# The strain along [110] under uniaxial stress that gives SiC (zinc blende) a chosen transverse strain

At which strain along [110] under uniaxial stress does the transverse strain of SiC (zinc blende) reach 0.26 %? A deviation of 0.05 % is allowed. The runs use Vashishta in LAMMPS. The settings at which a calculation may be performed are restricted to -2, -1, +1 and +2 %.

The first run is at +1 %. It gives -0.25 %. So far the result was too low. It is known that a crystal that is stretched in one direction usually shrinks across it. That pointed to -1 % as the next setting. The run gave 0.25 %. The target is met within the tolerance. That ends the search after two runs.